The question here is which of 11 crystals that contain vanadium has a formation energy of −1.03 eV/atom, within 0.10 eV/atom. We calculate the formation energy one candidate at a time with LDA in CP2K 2026.2. Each candidate's mean nearest-neighbour distance is already known from earlier calculations, and the table collects them:

| candidate | structure | mean nearest-neighbour distance (Å) |
|---|---|---|
| TiVSi2 | P4/mmm | 2.4420 |
| LaYV2O8 | I-4 | 1.8268 |
| TiVGe2 | P4/mmm | 2.4906 |
| TiVSi4 | F222 | 2.4646 |
| TiVC2 | P4/mmm | 2.0797 |
| VTeSe | P-6m2 | 2.5632 |
| VMoN2 | P-3m1 | 2.0668 |
| NaVAgF6 | F-43m | 2.0012 |
| V3Ga3P8 | P-6 | 2.2864 |
| VGeS4 | I4_1md | 2.2602 |
| Y2VPO8 | I-4m2 | 1.7276 |

Earlier results give a useful rule for crystals that contain vanadium: where the mean nearest-neighbour distance is larger, the formation energy is mostly higher as well. We let this guide the choice. The first candidate is TiVSi2, which gives −0.25 eV/atom. The result exceeds the target, so a smaller mean nearest-neighbour distance is needed. VGeS4 has 2.2602 Å and gives −0.60 eV/atom. If we draw a straight line through the last two points, the target sits near a mean nearest-neighbour distance of 2.0368 Å. The nearest remaining candidate is VMoN2, at 2.0668 Å, which gives −1.23 eV/atom. A straight line through the last two results puts the target at a mean nearest-neighbour distance of about 2.1282 Å. Of the crystals left, TiVC2 comes closest with 2.0797 Å, and it gives −0.73 eV/atom. One thing to write down before we move on: this search finished without a hit. The rule we searched by and the numbers so far both point to a mean nearest-neighbour distance between 2.0668 Å and 2.0797 Å, yet none of the candidates left untried has one in that range. Of everything we ran, VMoN2 came closest, at −1.23 eV/atom.